We want the share of Br replaced by Cl that brings the mean nearest-neighbour distance of CrBr3 (single layer) to 2.3435 Å. A deviation of up to 0.0080 Å is accepted. The runs use PBEsol, in GPAW. Bear in mind that the runs are limited to 0, 33.3, 50, 83.3 and 100 %.

At 0 %, the starting point, the value is 2.4812 Å. The first setting was the outermost one available. Its value was too high. So the remaining choices all lie on one side. We try 50 % next and obtain 2.3843 Å. On a straight line through the last two results, the target lies at about 71 %. At 83.3 %, the nearest available setting, we get 2.3435 Å. At 83.3 % the result, 2.3435 Å, is on target. We stop here, after three runs.